**Lattice parameter c of Ge (P6_3/mmc) as a function of pressure**

Task: find the pressure that brings the lattice parameter c of Ge (P6_3/mmc) to 13.4477 Å (tolerance 0.0200 Å). Method: GFN1-xTB, program: tblite. Admissible settings: 0, 1.5, 3 and 6 GPa. No intermediate values can be computed.

Starting at 6 GPa gives 13.0845 Å. With the value too low, the next setting is chosen on the side indicated by physics: pressure usually shortens the lattice parameters. This gives 1.5 GPa, with the result 13.3491 Å.

The linear estimate from the last two runs is about −0.2 GPa. The next run is at the nearest setting, 0 GPa, and gives 13.4400 Å. This meets the target 13.4477 Å within the tolerance. The search ends, having taken three runs.